### Memo: pressure needed to reach a target mean nearest-neighbour distance for ScInN2 (R-3m)

The task is to locate the pressure at which ScInN2 (R-3m) reaches a mean nearest-neighbour distance of 2.2394 Å, with a tolerance of 0.0010 Å. Calculations were done with PBEsol in the unnamed plane-wave code. Runs are available only at 0, 2, 4 and 6 GPa.

The first run, at 0 GPa, gives 2.2609 Å. Current result: too high. It is known that pressure usually brings the atoms closer together. That points to 2 GPa, which gives 2.2534 Å.

From the last two points, a linear estimate places the target at about 5.7 GPa. The run at 6 GPa, the closest setting, returns 2.2394 Å. Since this is within tolerance, the search ends after three runs.